## Reaching a chosen lattice parameter a in ScZnTlC2 (P-4m2) by adjusting pressure

We want to find the pressure at which ScZnTlC2 (P-4m2) attains a lattice parameter a of 3.6806 Å, to within 0.0100 Å. This is done with a series of calculations using PBE in VASP 6.6.1. The calculations, however, can only be carried out at 0, 5, 10, 15 and 20 GPa, and at no other settings.

Starting at 0 GPa, we obtain 3.9380 Å. The result up to this point is too high. It is known that pressure usually shortens the lattice parameters, so the setting has to be shifted accordingly, and with 5 GPa the calculation gives 3.8412 Å.

A straight line through the last two runs reaches the target at about 13.3 GPa. The nearest available setting is 15 GPa, and there the result is 3.7260 Å. From the last two points, a straight line hits the target at about 18.9 GPa. Running at 20 GPa, as close as the settings allow, yields 3.6835 Å. That is within the tolerance around the target of 3.6806 Å, which brings the search to an end.